The thickness of a film with (10-10) faces at which the surface energy of Sn3Te2Se (P-3m1) reaches 0.195 J/m² within 0.004 J/m² is sought. It is determined by SevenNet-0 calculations with SevenNet. Only 3.8, 7.6, 11.3 and 15.1 Å are supported as settings for new runs.

The first run, at 7.6 Å, gives 0.223 J/m². The value is too high. To find which way to go, a run at 3.8 Å is made, giving 0.282 J/m².

The last step went the wrong way, so 15.1 Å, on the other side, is tried next. It gives 0.194 J/m². Since the target is reached within the tolerance, the search is complete.